Young's modulus as a selection criterion for crystals of two elements

Among 15 crystals of two elements, which one has a Young's modulus of 552.2 GPa, to within 10.0 GPa? Candidates are calculated one after the other with PBEsol in the unnamed code. The volume per atom of each candidate is known from earlier calculations and is listed below.

| candidate | volume per atom (Å³) |
|---|---|
| Y2C (R-3m) | 22.3 |
| RhMo (P4/mmm) | 14.3 |
| GaP (wurtzite) | 20.1 |
| NbMo2 (CdI2 type) | 16.0 |
| ThCo2 (cubic Laves) | 15.0 |
| TiPt3 (Cu3Au type) | 14.8 |
| TiCu3 (Fm-3m) | 12.4 |
| La2O3 (P-3m1) | 16.0 |
| Ir3Si2 (P-3m1) | 14.0 |
| TaRu (P4/mmm) | 15.5 |
| ZrB2 (P6/mmm) | 10.1 |
| TiTa (Cmmm) | 17.0 |
| Sc3S2 (R-3m) | 18.9 |
| CoPt3 (Cu3Au type) | 14.0 |
| RuW (Pmma) | 14.5 |

In earlier results for crystals of two elements, those with a larger volume per atom have mostly shown a lower Young's modulus. The search makes use of this relation when selecting candidates.

Starting with TiCu3, the result obtained is 123.8 GPa. As the result is too low, a candidate with a smaller volume per atom is taken next. For ZrB2 (10.1 Å³), the calculation gives 551.0 GPa. This crystal is therefore the one sought, and the search ends after two runs.